Goal: find the biaxial strain in the (001) plane that brings the volume per atom of SiGe5N8 (I-4) to 11.58 Å³ within 0.03 Å³, using PBE calculations in VASP. Runs are available only at -3, -1.5, 0, +1.5 and +3 %.

A first calculation at 0 % yields 11.28 Å³.

It is known that stretching a crystal usually gives it more volume. The value I have is too low, so I stepped to +1.5 % on the appropriate side and obtained 11.44 Å³.

A straight line through the last two runs reaches the target at about +2.8 %. The nearest available setting is +3 %, which gives 11.60 Å³.

That meets the target within tolerance. I ended the search after three runs.

For reference, I have collected all runs in the table that follows, in the order in which they were made.

```
strain (%),volume per atom (Å³)
0,11.28
1.5,11.44
3,11.60
```